# Search over thickness of a film with (11-20) faces for a set band gap of InAgO2 (R-3m)

Search for the thickness of a film with (11-20) faces that brings the band gap of InAgO2 (R-3m) to 0.542 eV, within 0.010 eV, using PBEsol calculations in VASP. The available settings are 4.9, 6.6, 8.2 and 9.9 Å. No runs are possible between or beyond them.

At 4.9 Å the result is 0.656 eV.

An end setting was used first and its value is too high. Only one side is left to search, and 6.6 Å comes next, with 0.542 eV.

This is close enough to 0.542 eV, so the search ends here, after two runs.